At which pressure does the volume per atom of Li2AsCl (P-6m2) reach 15.016 Å³, within 0.200 Å³? Calculations with PBEsol in the unnamed plane-wave code answer this. No setting other than 0, 2, 4, 6 and 8 GPa can be run.

Starting at 0 GPa, we obtain 18.237 Å³. Because pressure lowers the volume per atom, a result that is too high points to 2 GPa. That run gives 17.191 Å³. A linear estimate from the last two runs puts the target at about 6.2 GPa, so we run the closest setting, 6 GPa, and get 15.707 Å³. From a straight line through the last two runs, the estimate is 7.9 GPa. The run at 8 GPa, nearest to it, gives 15.129 Å³. That is within tolerance, so no further run is needed. The search took four runs.